This search looked for a crystal among 9 films that contain hafnium whose ionisation energy came to 7.1 eV within 0.2 eV, calculating each candidate in turn with PBE0@PBE in GPAW. Structural relaxation had been carried out earlier with a different method, r2SCAN.

The following table gives the band gap of the candidates, as found in earlier calculations.

```
candidate,crystal structure,film,band gap (eV)
Hf2N2O(001),C2/c,4.8 Å,2.184
HfNbNO3(100),P2_1,5.0 Å,4.529
HfSnS4(110),Imma,7.7 Å,2.503
HfSiO4(110),I4_1/amd,4.6 Å,6.554
HfMoN2O2(001),C2/m,13.0 Å,3.155
HfSiC2(11-20),R3m,9.9 Å,2.192
HfO2(001),Pbca,15.2 Å,6.290
HfSnO4(001),P2_1/c,5.3 Å,4.999
Sr2HfSnO6(100),I4/m,5.7 Å,5.263
```

For films that contain hafnium, earlier results showed that the ionisation energy was mostly higher where the band gap was larger. The search made use of this.

First, HfSnO4(001) was calculated, giving 8.5 eV.

Since the value was above the target, the search moved to a smaller band gap with HfMoN2O2(001), at 3.155 eV, which gave 8.1 eV.

The value lay above the target. HfSiC2(11-20), with a smaller band gap of 2.192 eV, was calculated next and gave 4.5 eV.

A linear estimate from the last two results placed the target near a band gap of 2.887 eV. The closest remaining candidate was HfSnS4(110), at 2.503 eV, which gave 7.2 eV.

This was the crystal that had been looked for, and the search ended.